### Search over thickness of a hydrogen-capped film with (110) faces for a target minimum direct gap in SiSn (zinc blende)

Search log for SiSn (zinc blende): which thickness of a hydrogen-capped film with (110) faces gives a minimum direct gap of 1.6 eV, with a tolerance of 0.1 eV? Each point is a PBE calculation in SIESTA. Only 6.4, 8.5, 10.6 and 12.7 Å are available as settings for the runs.

At 8.5 Å, the first calculation returns 1.3 eV.

Below target so far. To find out which way to go, the next run is at 10.6 Å and gives 1.2 eV.

Moving away from the target means going back. At 6.4 Å, on the other side, the result is 1.6 eV.

That meets the target: 6.4 Å gives 1.6 eV, after three runs in total.

Runs so far, in chronological order:

```
thickness (Å)	minimum direct gap (eV)
8.5	1.3
10.6	1.2
6.4	1.6
```